Finding the biaxial strain in the (001) plane at which AlGaO3 (Cm) reaches a given minimum direct gap

For AlGaO3 (Cm), the biaxial strain in the (001) plane was sought at which the minimum direct gap equalled 2.95 eV to within 0.01 eV. The runs used PBE+D3(BJ) in CP2K. Before these calculations, the structures had been relaxed with PBE. The set of settings at which runs could be made was restricted to -0.5, 0, +0.5 and +1 %.

Starting at 0 %, the calculated value was 3.05 eV. The value was above the target. Since one run gave no direction, a second run followed at -0.5 %, giving 3.12 eV.

A straight line through the last two runs reached the target at about +0.71 %. The nearest setting available was +0.5 %, which gave 2.98 eV. The previous step moved in the right direction without reaching the target, so the search continued at +1 %, which gave 2.91 eV. No setting satisfied the tolerance. The results for the neighbouring settings +0.5 % and +1 % enclosed the target of 2.95 eV, and the closer one was for +0.5 %, at 2.98 eV. A straight line through both results crossed the target at about +0.71 %.